Calculations with LDA in SIESTA 5.4.2 are used to find the biaxial strain in its plane at which Hg3AsSe4I (single layer) attains a mean nearest-neighbour distance of 2.5568 Å, to within 0.0004 Å. Runs can be carried out at 0, +0.5, +1 and +2 %, and at no other setting.

The first run, at 0 %, gives 2.5525 Å. Physical reasoning fixes the next step. The present value is too low, and stretching a crystal usually moves its atoms apart, so the search continues with +0.5 %, giving 2.5547 Å. By a linear estimate through the last two points, the target lies at about +0.98 %. The next run therefore uses +1 % and gives 2.5567 Å. The result therefore matches the target of 2.5568 Å within the tolerance, and no further runs are needed.